# Target maximum atomic spin moment among crystals of space group Pmmm that contain platinum

This page records a search among 14 crystals of space group Pmmm that contain platinum for a maximum atomic spin moment of 3.167 μB, within 0.100 μB. Each candidate is calculated in turn with PBEsol in FLEUR. The crystal structures had been relaxed with PBE before these calculations. For reference, density of states near the Fermi level is listed below for all candidates, taken from calculations made earlier.

```
candidate  DOS within 0.2 eV of the Fermi level (states/eV per atom)
MnFeNiPt                                                       1.095
Fe2Co3Pt3                                                      0.902
CoNiPt2                                                        1.173
TiAlCoPt                                                       0.737
MnFePt2                                                        0.889
Ni2PdPt                                                        1.559
FeNiPdPt                                                       0.840
Co2NiPt                                                        1.149
Fe2NiPt                                                        0.653
MnCoNiPt                                                       1.297
Mn2PdPt                                                        0.399
Co2PdPt                                                        1.236
MnFeNi5Pt                                                      0.723
CoCuPt2                                                        0.923
```

Among crystals of space group Pmmm that contain platinum, a higher density of states near the Fermi level has mostly been found together with a smaller maximum atomic spin moment in earlier results. The choice of the next candidate was guided by this.

The first candidate is Ni2PdPt, for which 0.790 μB is obtained. Since the value is too low, a lower density of states near the Fermi level is looked for. FeNiPdPt (0.840 states/eV per atom) is chosen and gives 3.223 μB. The search is complete at this point. The crystal sought is this one, found after two runs.